We seek the thickness of a film with (001) faces that brings the electron affinity of Ga2O3 (C2/m) to 5.786 eV. The tolerance is 0.001 eV. Calculations use rev-vdW-DF2 in CP2K. We used structures relaxed with LDA. Calculations are available only at 5.6, 11.2, 16.8 and 22.3 Å.

At 11.2 Å, the result is 5.765 eV. The result is too low. To find the direction, we run at 5.6 Å and obtain 5.490 eV. Wrong direction. The next setting, 16.8 Å, lies on the other side and gives 5.783 eV. Still short of the target. A run further on, at 22.3 Å, yields 5.786 eV. This is within the tolerance of the target, so the search stops.